To find the crystal among 14 crystals that contain lead whose maximum zone-centre phonon frequency without LO shift is 678.97 cm⁻¹, within 30.00 cm⁻¹, the candidates were calculated one by one with MACE 0.3.16 at the MACE-MPA-0 level. The volume per atom of each candidate is already known from earlier calculations and is listed in the table below.

| candidate | structure | volume per atom (Å³) |
|---|---|---|
| MgPbSeS | Pmm2 | 27.1 |
| Hf2SnPbO6 | P4/mmm | 14.3 |
| Pb4Bi2O9 | P-3m1 | 17.1 |
| Li4MgPbO4 | C2/m | 12.1 |
| ZrHfPb3O7 | I4mm | 15.7 |
| SrRu2PbO6 | Fm-3m | 12.8 |
| ZrSiPb2O6 | P4mm | 13.0 |
| Pb2SeS | C2/m | 28.7 |
| GaSnPbH | P3m1 | 21.8 |
| Zr10AlSnPb6 | P-31m | 22.9 |
| Sr2SnPbO6 | I4/m | 14.5 |
| Li2MgPb | Heusler | 20.2 |
| TaNbAl2Pb4O12 | I4/mmm | 12.8 |
| Mg2Pb2Te3Se | Pmmm | 30.1 |

Previous results for crystals that contain lead reveal a tendency for a larger volume per atom to accompany a lower maximum zone-centre phonon frequency without LO shift, and the candidates were chosen with this in mind.

Starting with Pb4Bi2O9, the maximum zone-centre phonon frequency without LO shift comes out as 583.64 cm⁻¹. The result is too low, which points to a smaller volume per atom. The next candidate is therefore ZrHfPb3O7, with a volume per atom of 15.7 Å³, and it gives 685.91 cm⁻¹. That is within the tolerance, which identifies this crystal as the one being searched for.